Among 8 crystals that contain barium, I searched for one with a band gap of 3.12 eV, to within 0.10 eV, calculating candidates one by one with PBEsol in VASP. For reference, here is the formation energy of every candidate from earlier calculations.

| candidate | structure | formation energy (eV/atom) |
|---|---|---|
| BaCuCl2F2 | R-3m | −1.699 |
| BaNa3LuSe4 | P-43m | −1.169 |
| BaSrZrO4 | Cmcm | −3.211 |
| Ba4HfNb2SnO12 | P4/mmm | −2.917 |
| BaNa2IN | P4/mmm | −0.619 |
| Ba2Sr3Ta2Nb2O15 | P3m1 | −3.087 |
| BaMnAu2 | P4/mmm | −0.140 |
| BaS | zinc blende | −1.869 |

In earlier results for crystals that contain barium, the formation energy and the band gap mostly move in opposite directions, with a higher formation energy usually meaning a smaller band gap. This guides my choice. My first calculation is for BaS. The result is 2.67 eV. That is too low, so I take a crystal with a lower formation energy: Ba4HfNb2SnO12, with −2.917 eV/atom. It gives 0.00 eV. Against the rule of thumb, Ba4HfNb2SnO12 takes the value further from the target. So the formation energy is not the only factor, and the search continues. To bring the value up I go to a lower formation energy: BaSrZrO4 at −3.211 eV/atom gives 3.12 eV. I stopped here, since this crystal fits the target of 3.12 eV.